## Finding the strain along [001] under uniaxial stress that gives LaAlO3 (I4/mcm) a chosen mean nearest-neighbour distance

The strain along [001] under uniaxial stress is varied for LaAlO3 (I4/mcm). The aim is a mean nearest-neighbour distance of 2.055 Å, with a tolerance of 0.001 Å. VASP 6.6.1 computes each run with RPBE. We can run the calculation at 0, +1, +2 and +3 %, and at no other setting.

First run: at +2 %, the value is 2.062 Å. The value so far is too high. We know that stretching a crystal usually moves its atoms apart. The next setting is therefore +1 %. It gives 2.059 Å. Draw a straight line through the last two points. It meets the target near -0.3 %. At 0 %, the closest setting, we get 2.055 Å. This matches the target of 2.055 Å within the tolerance. The search ends after three runs.